Among 11 crystals that contain silver, we look for one with a minimum direct gap of 4.7 eV, within 0.1 eV. The minimum direct gap is calculated with HISS using the unnamed plane-wave code, for one candidate after another. Before these calculations, the structures had been relaxed with another method, r2SCAN.

For each candidate we already know the mean atomic mass, as the following table shows.

| candidate | mean atomic mass (u) |
|---|---|
| Ag3PS4 (I-42m) | 60.4 |
| GaAgSe2 (I-42d) | 83.9 |
| GaAgSiSe4 (I-4) | 74.5 |
| AlAgO2 (P6_3/mmc) | 41.7 |
| LiTa2AgSe6 (R3) | 95.1 |
| Mg2InAgS4 (I-42m) | 49.9 |
| CdAg2SiSe4 (I-42m) | 84.0 |
| LiTa2AgO6 (R3) | 57.3 |
| AlAgS2 (P3m1) | 49.7 |
| Mg2GaAgSe4 (I-42m) | 67.8 |
| Ag2S3 (Fdd2) | 62.4 |

Among crystals that contain silver, earlier results show a general pattern: where the mean atomic mass is higher, the minimum direct gap is mostly smaller. This helps guide the search. For the first candidate, Ag3PS4, the minimum direct gap is 3.0 eV. That is too low, so the next candidate should have a lower mean atomic mass: AlAgO2, at 41.7 u. It gives 4.8 eV. Since the result lies within the tolerance of the target, this is the crystal we were searching for.